**The pressure at which ZnCuH3 (cubic perovskite) reaches a target mean nearest-neighbour distance**

To find the pressure giving ZnCuH3 (cubic perovskite) a mean nearest-neighbour distance of 1.8649 Å (tolerance 0.0040 Å), a series of PBE calculations was carried out in GPAW 26.7.0. Calculations are available only at 0, 3, 6 and 12 GPa.

The initial calculation, at 0 GPa, returns 1.9085 Å. At this stage the result is too high. It is known that pressure usually brings the atoms closer together, so the search moved to 3 GPa, which gave 1.8837 Å. A linear estimate from the last two runs puts the target at roughly 5.3 GPa. The closest setting available is 6 GPa, and it gives 1.8626 Å. The result is within the tolerance, and no further runs are needed.